At which biaxial strain in the (11-20) plane does the minimum direct gap of ZnTe (P6_422) reach 1.34 eV, within 0.01 eV? Calculations with G0W0@r2SCAN in VASP are used to find out. All structures had been relaxed with HSE06 before these calculations. The accessible settings are limited to -3.6, -2.4, -1.2 and 0 %.

Run one is made at 0 % and gives 1.41 eV. A value too high at the extreme setting leaves settings on one side only. Of these, -1.2 % comes next. Its result is 1.40 eV. Since the last change fell short of the target, the search goes further, to -2.4 %. It yields 1.36 eV. The value moved toward the target without reaching it, so the search continues to -3.6 %. There the result is 1.31 eV. No available setting reaches the target of 1.34 eV within the tolerance. It lies between the results for the neighbouring settings -3.6 % and -2.4 %. The closer of these is -2.4 %, which gives 1.36 eV. By linear interpolation, the target would be reached at about -2.9 %.